## Searching crystals that contain scandium for a given volume per atom

Here's a search through 12 crystals that contain scandium for a volume per atom of 14.4 Å³ (tolerance 0.5 Å³). Each volume per atom is a MACE-MPA-0 calculation in MACE, done one candidate at a time.

For each candidate, the mean atomic mass is already available:

```
candidate   structure  mean atomic mass (u)
YScGa2N4        P-42m                 41.17
LaSc3O6          P3m1                 36.98
ScVSi4           F222                 34.71
Sc3AlN4         Pm-3m                 27.23
YSc2Al2Sb5        R3m                 84.16
ScTiSO6          P312                 24.54
Sc2CuAgO4        P2/m                 40.67
LaSc2FeO6       I-42m                 38.07
ScFe2BiO6          R3                 46.16
Sc4AlInN6        C2/m                 33.81
ScGeSbS4        I-4m2                 52.51
Sc3AlN4          R-3m                 27.23
```

What helps here is that, in earlier results for crystals that contain scandium, a higher mean atomic mass has mostly come with a larger volume per atom. So the mean atomic mass can guide which one to check. I started with ScTiSO6, which gives 10.3 Å³. Since the result is below the target, I picked a crystal with a higher mean atomic mass, LaSc2FeO6 with 38.07 u, and got 12.4 Å³. Going by a straight line through the last two results, the target sits at roughly 50.96 u in mean atomic mass. Next is ScGeSbS4 (52.51 u), the closest match left, at 22.3 Å³. A straight line through the last two results puts the target at a mean atomic mass of about 40.99 u. Of the candidates left, YScGa2N4 is closest (41.17 u), and it gives 14.1 Å³. This one meets the target of 14.4 Å³, so the search ends here after four runs.